So, for MgWN2 (P6_3/mmc), we're looking for the biaxial strain in the (0001) plane where the mean nearest-neighbour distance comes out at 2.1260 Å, within 0.0010 Å. Each run is a PBEsol calculation in Quantum ESPRESSO. Before guessing, remember that the setting can only be -1, 0, +1 and +2 %, because those are the runs we are able to do.

We start at +1 % and get 2.1356 Å.

So far the result is too high. We know that stretching a crystal usually moves its atoms apart. That points us to -1 %, which comes out at 2.1158 Å.

From a linear estimate based on the last two runs, the target should be near 0.0 %, so the next run is at 0 %, the nearest available, giving 2.1255 Å.

That is within the tolerance, so we stop.